Calculations with rigid-ion Morse, performed in LAMMPS, are used to determine the biaxial strain in the (001) plane at which the volume per atom of Si3SnO8 (P2/m) equals 9.26 Å³ to within 0.02 Å³. Within this study, a crystal can be evaluated at -1.6, -0.8, 0, +0.8 and +1.6 % only.

At 0 %, the initial calculation yields 9.18 Å³. So far the value is too low. It is known that stretching a crystal usually gives it more volume. The search therefore moves to +0.8 %, and the result is 9.26 Å³. This agrees with the target of 9.26 Å³ within the tolerance, and the search ends after two runs.